To find the pressure at which the density of Ta2C (CdI2 type) comes to 15.299 g/cm³ (within 0.020 g/cm³), I ran r2SCAN calculations in the unnamed code. Keep in mind that calculations could only be done for 0, 3, 6 and 9 GPa.

At 9 GPa, the first calculation comes out at 15.464 g/cm³. The value so far is too high. Since pressure raises the density, the next setting to try is 6 GPa, which gave 15.312 g/cm³. That matches 15.299 g/cm³ within tolerance, so the search is done.